Here the question is which of 12 crystals of space group Cmmm reaches a volume per atom of 9.60 Å³ within 0.50 Å³, answered by calculating one candidate at a time with PBEsol in the unnamed code.

The mean atomic mass is already known for every candidate and is listed below.

| candidate | mean atomic mass (u) |
|---|---|
| Ta3NbC4 | 85.47 |
| TiNbMn2O8 | 31.55 |
| W4C3 | 110.20 |
| Ba3Ti2TaO9 | 55.51 |
| Li2CdCo6Si3 | 47.01 |
| ZrHfCo4Si4 | 61.78 |
| Al3RhRu2 | 64.33 |
| GaIn3Se4 | 91.26 |
| Mg3ZnO4 | 25.29 |
| TaSbSe4 | 103.10 |
| HfSnO4 | 60.20 |
| NbWO4 | 56.79 |

Since, for crystals of space group Cmmm, a higher mean atomic mass has mostly been found together with a larger volume per atom, this trend served as a guide for the choice.

1. First in line is HfSnO4, yielding 12.36 Å³.
2. As the value is above the target, Ba3Ti2TaO9 is chosen next for its lower mean atomic mass of 55.51 u, and it gives 12.90 Å³.
3. The result for Ba3Ti2TaO9 moved away from the target, contrary to the rule of thumb, so the mean atomic mass is evidently not all that counts. As the value is above the target, TiNbMn2O8 is chosen next for its lower mean atomic mass of 31.55 u, and it gives 10.11 Å³.
4. Joining the last two results by a straight line gives an estimated mean atomic mass of about 27.17 u, and Mg3ZnO4, with 25.29 u, is the closest candidate left. Its result is 9.44 Å³.

Hence this crystal is the one being looked for, and no further candidates need to be examined.